Which of 14 crystals that contain aluminium has a Fermi velocity of 5.38 ×10⁵ m/s, within 0.40 ×10⁵ m/s? To answer this, we calculate the Fermi velocity of one candidate after another with WC in SIESTA 5.4.2.

Earlier work has established the volume per atom of all candidates. The values are as follows.

| candidate | volume per atom (Å³) |
|---|---|
| AlPd (CsCl type) | 14.297 |
| TaAl (CsCl type) | 16.368 |
| Nb2AlC (R-3m) | 14.691 |
| Al2Ga (CdI2 type) | 16.622 |
| AlCo (R-3m) | 12.014 |
| LiAl2 (fluorite) | 18.146 |
| TaAl (P4/mmm) | 16.451 |
| AlCu2Ag (F-43m) | 13.593 |
| TiAlNi2 (Heusler) | 12.471 |
| AlNiCuRu (P4mm) | 12.178 |
| Al2CoAg (P4/mmm) | 13.833 |
| Al2NiRu (P4/mmm) | 12.641 |
| Al3Sn (C2/m) | 19.601 |
| Al2Pt (antifluorite) | 17.500 |

For crystals that contain aluminium, earlier results indicate that the Fermi velocity is mostly higher where the volume per atom is larger. The choice of candidate is guided accordingly.

The first calculation, for AlNiCuRu, yields a Fermi velocity of 2.59 ×10⁵ m/s. The value lies below the target, which points to a crystal with a larger volume per atom. For Al2CoAg, with 13.833 Å³, the result is 6.39 ×10⁵ m/s. The last two results suggest, on a straight line, a volume per atom of about 13.393 Å³. We therefore calculate AlCu2Ag, whose volume per atom of 13.593 Å³ is the closest remaining, and obtain 12.63 ×10⁵ m/s. The result for AlCu2Ag has moved away from the target, contrary to the rule of thumb. Evidently the volume per atom is not all that determines the outcome. The search continues. Since the value is too high, the next candidate should have a smaller volume per atom. We choose TiAlNi2 (12.471 Å³), which gives 3.09 ×10⁵ m/s. A linear estimate from the last two results places the target near a volume per atom of 12.740 Å³. The closest remaining candidate is Al2NiRu, with 12.641 Å³. It yields 5.24 ×10⁵ m/s. The result matches the target of 5.38 ×10⁵ m/s within the tolerance, so this is the crystal we were looking for.